Search over biaxial strain in the (010) plane for a chosen density of Fe3Ni2AgPt6 (C2/m)

For Fe3Ni2AgPt6 (C2/m), the biaxial strain in the (010) plane giving a density of 15.053 g/cm³, to within 0.030 g/cm³, was sought through a series of calculations with SevenNet-0 in SevenNet. The runs were restricted to the following settings: -2.4, -1.2, 0, +1.2 and +2.4 %.

At 0 %, the starting point, the result was 15.242 g/cm³. The value so far was too high. Since stretching a crystal usually lowers its density, the next run used +2.4 %, which gave 14.848 g/cm³. The straight line through the two most recent results crossed the target near +1.2 %. At +1.2 %, the nearest available setting, the result was 15.059 g/cm³. The result lay within the tolerance around the target of 15.053 g/cm³, so no further run was made.